# Which of the crystals that contain tin reaches a given density

The question here is which of 13 crystals that contain tin reaches a density of 6.932 g/cm³, within 0.080 g/cm³. Candidates are calculated one after the other with optB88-vdW, using CP2K. Below, the candidates are listed with their mean atomic mass, which did not need to be calculated for the search.

| candidate | mean atomic mass (u) |
|---|---|
| KLiSn4I10 (I422) | 111.9 |
| Ge3SnSe2S2 (Imm2) | 69.8 |
| SnPbSe2 (R-3m) | 121.0 |
| Sn4PbTe5 (I4/mmm) | 132.0 |
| SnSiO4 (I4_1/a) | 35.1 |
| Si3Sn2C5 (P3m1) | 38.2 |
| MoSnS4 (Cm) | 57.1 |
| ZrSn2Se3S3 (Cm) | 73.5 |
| HfSn3S8 (Cm) | 65.9 |
| GeSnSb2Te5 (R3m) | 119.2 |
| PtSnSeS3 (P3m1) | 81.5 |
| Ag2SnPbI6 (P4/m) | 130.3 |
| SiSnPb4 (P3m1) | 162.6 |

Within crystals that contain tin, previous results show a link between the two properties: a higher mean atomic mass mostly means a higher density. The next candidate is chosen with this in mind. For the first candidate, ZrSn2Se3S3, the calculation gives 4.768 g/cm³. That is below the target. The next candidate therefore has a higher mean atomic mass: SiSnPb4, at 162.6 u, which gives 6.920 g/cm³. With this result the search is complete. It took two runs in total.